Search for the strain along [100] under uniaxial stress that gives MgZn3Si2Sn2N8 (C2) the wanted minimum direct gap

At which strain along [100] under uniaxial stress does the minimum direct gap of MgZn3Si2Sn2N8 (C2) reach 1.638 eV, within 0.004 eV? This was determined with PBE+D3(BJ) calculations in SIESTA. Prior to computing the properties, each structure was relaxed with PBE. Only the settings -1.2, 0, +1.2 and +2.4 % were accessible in the calculations.

At 0 %, the initial value is 1.667 eV. This is above the target, and since a single run does not show which direction to take, a second run follows at +1.2 %, giving 1.637 eV. That is close enough to 1.638 eV, and the search concludes after two runs.